This experiment searches 10 tin-doped crystals for a substitution energy of 1.1 eV, with a tolerance of 0.1 eV. The substitution energy of each candidate is obtained separately with PET-OMat-S+D3(BJ) in UPET.

The change in volume per atom of each candidate is known from earlier calculations and is listed below.

| candidate | crystal structure | defect | change in volume (%) |
|---|---|---|---|
| AlCdAsSe | R3m | Sn-doped, cell of 28 atoms | 2.38 |
| Sb2Te3 | R-3m | Sn-doped, −1% biaxial strain in the (0001) plane, cell of 35 atoms | −0.02 |
| GaIn3Se3S | P3m1 | Sn-doped, −1.6% biaxial strain in the (0001) plane, cell of 32 atoms | 0.50 |
| WTeSe | P6_3mc | Sn-doped, −1.5% biaxial strain in the (0001) plane, cell of 24 atoms | 1.92 |
| Al2GaInP4 | Pm | Sn-doped, cell of 32 atoms | −0.22 |
| AlGa5As3P3 | Cm | Sn-doped, cell of 36 atoms | 1.58 |
| LaAlO3 | R-3c | Sn-doped, cell of 40 atoms | 3.27 |
| Al2InAs3 | P3m1 | Sn-doped, −1% biaxial strain in the (0001) plane, cell of 24 atoms | 1.30 |
| Al2CdTe4 | I-4 | Sn-doped, cell of 35 atoms | 1.01 |
| Al3SbAs2 | P3m1 | Sn-doped, cell of 24 atoms | 2.29 |

For tin-doped crystals, previous results show that the substitution energy is mostly higher where the change in volume per atom is larger. The next candidate is chosen with this in mind.

The first candidate is Sn-doped AlGa5As3P3, and its substitution energy comes out at 1.7 eV.

Since the value lies above the target, Sn-doped Al2InAs3 is chosen for its smaller change in volume per atom of 1.30 %. Its result is 1.1 eV.

This is the crystal that was sought, and the search ends.